**Strain along [001] under uniaxial stress as a control on the volume per atom of Ti4Si7Ge (C2)**

The question here concerns Ti4Si7Ge (C2): for what strain along [001] under uniaxial stress is its volume per atom equal to 14.28 Å³, within 0.02 Å³? I address it with PBE, as implemented in VASP. The available data are limited to the settings -1.2, 0, +1.2 and +2.4 %.

At 0 %, the starting point, the result is 14.40 Å³. The value so far is too high. Since stretching a crystal usually gives it more volume, I move to -1.2 %, which gives 14.29 Å³. This meets the target of 14.28 Å³ within the tolerance, which concludes the search.